Calculations with PBEsol in VASP 6.6.1 were made to find at which biaxial strain in the (010) plane the mean nearest-neighbour distance of LuScSi2O7 (C2) would come to 1.7257 Å, with a tolerance of 0.0006 Å. No settings other than -1.6, -0.8, 0, +0.8 and +1.6 % could be used for the runs.

The search began at −0.8 %, where the value came out at 1.7230 Å. Because stretching a crystal usually moves its atoms apart, and the value up to this point was too low, +0.8 % was taken as the next setting. It yielded 1.7290 Å. By a linear estimate through the last two points, the target lay at about −0.08 %. At 0 %, the nearest setting that could be used, the result was 1.7260 Å. The result at 0 %, 1.7260 Å, was close enough to 1.7257 Å, and the search stopped there.